The effective electron mass of Se2C (Pa-3) as a function of the pressure

The question here is which pressure brings the effective electron mass of Se2C (Pa-3) to 1.628 mₑ within 0.010 mₑ, and we address it with HSE06 in VASP. The calculations start from structures that had already been relaxed with r2SCAN+rVV10. Only the settings 0, 0.5, 1, 1.5 and 2 GPa were available for the calculations, and any answer must be drawn from them.

A first calculation at 0.5 GPa gives 1.518 mₑ. This is too low, and a single run does not show which way to go, so a second run is made at 0 GPa. It gives 1.629 mₑ.

This lies within the tolerance, so the search ends here. Between the calculated points, a value of exactly 1.628 mₑ would correspond to about 0.005 GPa.